**Finding the pressure that sets the lattice parameter a of Sc3InN4 (C2/m)**

We look for the pressure at which Sc3InN4 (C2/m) has a lattice parameter a of 10.600 Å. A deviation of up to 0.005 Å is accepted. Each run is a SevenNet-l3i5 calculation with SevenNet 0.13.0. Only the settings 0, 1.5, 3, 4.5 and 6 GPa are available for runs.

The first run, at 0 GPa, gives 10.696 Å. So far the result is too high. From physics, pressure usually shortens the lattice parameters. The next setting is chosen on the side this points to. 3 GPa gives 10.641 Å. The direction was right, but the step was too small. The next run is at 6 GPa, and it gives 10.589 Å. The runs at 3 GPa and 6 GPa lie on either side of the target. A run at 4.5 GPa, between them, gives 10.615 Å. The target of 10.600 Å lies between the results for 4.5 GPa and 6 GPa. These two settings are neighbours. Neither result falls within the tolerance. The nearest is 6 GPa, at 10.589 Å. A linear estimate puts the matching setting at about 5.4 GPa.